**A target formation energy among crystals that contain tantalum**

We seek, among 15 crystals that contain tantalum, a crystal whose formation energy is −0.8299 eV/atom, to within 0.0400 eV/atom. Candidates are calculated one after another with r2SCAN in GPAW 26.7.0. The candidates and their known mean atomic masses appear in the table.

| candidate | structure | mean atomic mass (u) |
|---|---|---|
| TaSiGe | F222 | 94 |
| TaAsP | C2/m | 96 |
| Ta2NbVN4 | Amm2 | 70 |
| HfTa2NbC4 | Pmm2 | 85 |
| TiTaNb2Re4 | P2_1/m | 145 |
| TiTaAl4 | Amm2 | 56 |
| Ta5VN6 | P-6 | 87 |
| ScTaO4 | Cmmm | 48 |
| ZrTa3C4 | C2/m | 85 |
| TaInS2 | P6_3/mmc | 90 |
| Ta2W3N5 | Cm | 98 |
| K2TaI6 | Fm-3m | 113 |
| TaNb2Ru2W | P4mm | 125 |
| Ta4Nb2AsPC4 | Cm | 89 |
| Ta6GaPt | Pm-3 | 169 |

For crystals that contain tantalum, previous results link the two properties. A higher mean atomic mass usually comes with a higher formation energy. This guides the choice. The search starts with TaSiGe. The result is −0.2686 eV/atom. The result exceeds the target. We therefore turn to Ta2NbVN4, whose mean atomic mass of 70 u is lower. Its value is −1.2986 eV/atom. The next candidate, Ta4Nb2AsPC4, has a higher mean atomic mass of 89 u, since the last result was too low. It gives −0.2687 eV/atom. The value lies above the target. A lower mean atomic mass is called for, and HfTa2NbC4, at 85 u, gives −0.8421 eV/atom. This lies within the tolerance. This crystal is the one that was sought.